The target is a formation energy of -1.3346 eV/atom for ScBO3 (R-3c), with a tolerance of 0.1000 eV/atom. The share of O replaced by S is varied, and each setting is calculated with MACE-MPA-0 in MACE 0.3.16. Only the values 0, 33.3, 66.7, 83.3 and 100 % can be sampled in the calculations.

The search begins at 66.7 %, which gives -1.7531 eV/atom.

This is too low. One run does not show which way to go, so a second run is made at 0 %. It gives -3.1795 eV/atom.

A linear estimate from the last two runs puts the target near 86 %. The closest setting is 83.3 %. It gives -1.3683 eV/atom.

The result is within the tolerance, so the search stops. In total we made three runs.

The runs are collected in the table that follows, in the order they were carried out.

| share replaced (%) | formation energy (eV/atom) |
|---|---|
| 66.7 | -1.7531 |
| 0 | -3.1795 |
| 83.3 | -1.3683 |